## Sifting through crystals of space group Cmcm in pursuit of a given linear thermal expansion coefficient at 300 K

Among 9 crystals of space group Cmcm, is there one whose linear thermal expansion coefficient at 300 K comes to 11.17 ×10⁻⁶/K, within 0.40 ×10⁻⁶/K? The linear thermal expansion coefficient at 300 K of each candidate is worked out in turn, using PBEsol in VASP 6.6.1.

For each candidate, the formation energy has already been calculated. Those values are as follows.

| candidate | formation energy (eV/atom) |
|---|---|
| NbSi | -0.65 |
| CaSn | -0.71 |
| VInO4 | -2.12 |
| VGaO4 | -2.20 |
| VAlO4 | -2.69 |
| LaPd | -0.77 |
| ZrSi2 | -0.76 |
| ZrPt | -1.10 |
| BaPb | -0.62 |

Looking at earlier results for crystals of space group Cmcm, a higher formation energy generally comes with a larger linear thermal expansion coefficient at 300 K. This trend, limited to crystals of space group Cmcm, shapes the search.

Beginning with CaSn, we obtain a linear thermal expansion coefficient at 300 K of 15.67 ×10⁻⁶/K.

The last result is too high. Going to a lower formation energy means VInO4, with -2.12 eV/atom, and its result is 4.81 ×10⁻⁶/K.

A linear estimate from the two latest results places the target at about -1.29 eV/atom in formation energy. ZrPt, at -1.10 eV/atom, is the closest remaining candidate, giving 7.44 ×10⁻⁶/K.

Since the value is below the target, a crystal with a higher formation energy comes next. ZrSi2, whose formation energy is -0.76 eV/atom, yields 8.09 ×10⁻⁶/K.

That brings the search to a close, empty-handed. Both the rule used to pick candidates and the results in hand indicate that the crystal sought would have a formation energy in the range from -0.76 eV/atom to -0.71 eV/atom. There is, though, no candidate yet to be tried within that range. Across all four runs, the nearest figure was 8.09 ×10⁻⁶/K, for ZrSi2.